**Finding the strain along [001] under uniaxial stress that gives LaScO3 (Pnma) a desired mean nearest-neighbour distance**

The question here is at which strain along [001] under uniaxial stress the mean nearest-neighbour distance of LaScO3 (Pnma) reaches 2.151 Å, within 0.001 Å. Calculations with PBEsol in the unnamed code are used to answer it. Calculations are available only at the following settings: -1.5, 0, +1.5 and +3 %.

A first calculation at 0 % yields 2.144 Å. With the result too low, we can rely on a simple physical fact: stretching a crystal usually moves its atoms apart. The setting that this suggests next is +1.5 %, and it gives 2.151 Å. That is close enough to the target of 2.151 Å, and the search stops.